We look for the pressure that gives GeSb2Te4 (I-4m2) a lattice parameter a of 6.0241 Å, to within 0.0040 Å, using PBE in GPAW. The only settings we can calculate are 0, 0.5, 1 and 2 GPa.

First run at 0 GPa: 6.1017 Å.

So far the value is too high, and pressure usually shortens the lattice parameters. This points to 0.5 GPa as the next setting. It gives 6.0807 Å.

Drawing a straight line through the last two points puts the target near 1.85 GPa. At 2 GPa, the nearest option, we obtain 6.0229 Å.

This meets the target of 6.0241 Å, so no further runs are needed.